We search 10 crystals of space group R-3m that contain bismuth for an elastic constant C11 of 79.1 GPa, within 4.0 GPa, calculating one candidate after another with MACE-MPA-0 in MACE 0.3.16. Earlier calculations provide the mean nearest-neighbour distance for every candidate, listed in the following table.

| candidate | mean nearest-neighbour distance (Å) |
|---|---|
| Li4GaIn2Bi | 2.88 |
| AgAuPdBi | 2.94 |
| CsLi6BiO6 | 2.11 |
| MgZrBi2 | 3.02 |
| GaBiN2 | 2.30 |
| CaAg4Bi2 | 2.98 |
| Lu2BiP | 2.85 |
| Hg2BiBr | 3.10 |
| LiBiO2 | 2.40 |
| Lu2BiAs | 2.93 |

We can use what is known for crystals of space group R-3m that contain bismuth. In earlier results, those with a larger mean nearest-neighbour distance mostly had a lower elastic constant C11, so that is how we pick.

For LiBiO2, the first candidate, the elastic constant C11 is 142.7 GPa.

Above the target, so a larger mean nearest-neighbour distance is next: AgAuPdBi with 2.94 Å. Result: 110.6 GPa.

Too high. We move to a larger mean nearest-neighbour distance and take Hg2BiBr, with 3.10 Å, which gives 29.9 GPa.

The result falls short, so we pick CaAg4Bi2, whose mean nearest-neighbour distance is smaller at 2.98 Å. We get 76.8 GPa.

That matches the target 79.1 GPa within the tolerance, so this is the crystal we wanted.